PET-OMat-S calculations in UPET are used to find the shear strain between [110] and [001] at which the mean nearest-neighbour distance of TiNbCu3 (I4mm) equals 2.5809 Å to within 0.0010 Å. Runs are available at 0, +0.75, +1.5 and +2.25 % and at no other settings.

At +2.25 %, the starting point, the calculation yields 2.5652 Å. With the starting setting at the edge of what is available and its result below the target, the search can only proceed in one direction. It moves to +0.75 %, where the calculation returns 2.5802 Å. That is within the tolerance, and the search stops here, after two runs in total.